We look for the share of Cl replaced by I that brings the transverse speed of sound of NaCl (rock salt) to 2.6 km/s, to within 0.1 km/s, with PET-OMAD-S calculations run in UPET. The available settings are 0, 25, 75 and 100 %, and no others.

The first run, at 25 %, gives 2.2 km/s. Too low. With a single point the direction is unknown, so we try 75 %, which gives 1.7 km/s. That moved away from the target. We switch to the other side, 0 %, and get 2.6 km/s. The result is close enough to 2.6 km/s, and the search ends here.